Which of 10 crystals that contain thallium has a volume per atom of 15.55 Å³, within 0.70 Å³? Volume per atom is calculated one candidate at a time with PET-OMAD-S in UPET. Each candidate with its known mean atomic mass:

```
candidate,structure,mean atomic mass (u)
SrTl,CsCl type,146
Ba2Tl2CuO6,I4/mmm,77
Tl2TeS4,I4/m,95
Y2TlP3,P-6m2,79
LiTlGe,half-Heusler,95
KTlO2,R-3m,69
TlCuS2,I-42d,83
TlSe,P6_3/mmc,142
SrTlHg2,Heusler,173
Na2LiTlF6,Fm-3m,37
```

In earlier results for crystals that contain thallium, the volume per atom is mostly larger when the mean atomic mass is higher. This is used to pick candidates.

1. Beginning with LiTlGe, the result is 22.02 Å³.
2. This is too high, so a crystal with a lower mean atomic mass is taken next: KTlO2, whose mean atomic mass is 69 u. It gives 15.58 Å³.

This is the crystal sought, found after two runs.